At which pressure does the volume per atom of ZnH6C2 (P2_1/c) come to 7.92 Å³, within 0.05 Å³? Calculations with rVV10 in VASP give the answer. Calculations are available only at the following settings: 1, 2, 3 and 4 GPa.

We start at 2 GPa, which gives 8.35 Å³. We know that pressure lowers the volume per atom. With the value too high, the next run uses 4 GPa and gives 7.78 Å³.

The target is now bracketed by 2 GPa and 4 GPa. We continue at 3 GPa, between these two, which gives 8.03 Å³. For the settings available, 7.92 Å³ cannot be hit. It lies between the results of the neighbouring settings 3 GPa and 4 GPa, and neither is within the tolerance. The nearest result is 8.03 Å³, from 3 GPa. Drawing a straight line between the two gives about 3.4 GPa for the target.